The task is to find the thickness of a film with (10-10) faces at which BeO (wurtzite) has an electron affinity of 1.469 eV, to within 0.006 eV. The calculations use PBEsol in Quantum ESPRESSO 7.5. Keep in mind that runs are possible only at 4.7, 9.3, 14 and 18.7 Å.

We begin with 14 Å, which gives 1.353 eV. The result falls short of the target. To see which way to go, we make a second run at 9.3 Å, giving 1.390 eV. That step helped but did not reach the target, so we continue to 4.7 Å and get 1.473 eV. Since this lies within the tolerance, we stop here.

The table below lists every run described above, in the order in which it was made.

```
thickness (Å),electron affinity (eV)
14,1.353
9.3,1.390
4.7,1.473
```